To find the pressure that gives Sr2TiPbO6 (P4/mmm) a mean nearest-neighbour distance of 2.1288 Å within 0.0010 Å, I ran a series of PBEsol calculations with CP2K. I could run the calculations only at the following settings: 0, 1.5, 3 and 6 GPa.

At 0 GPa, the first calculation yielded 2.1527 Å. The last result was too high, and because pressure usually brings the atoms closer together, the following run used 1.5 GPa. It returned 2.1464 Å. A straight line through the last two runs reaches the target at about 5.7 GPa. The nearest available setting is 6 GPa, and it gave 2.1288 Å. This is within the tolerance, so the search ended there after three runs.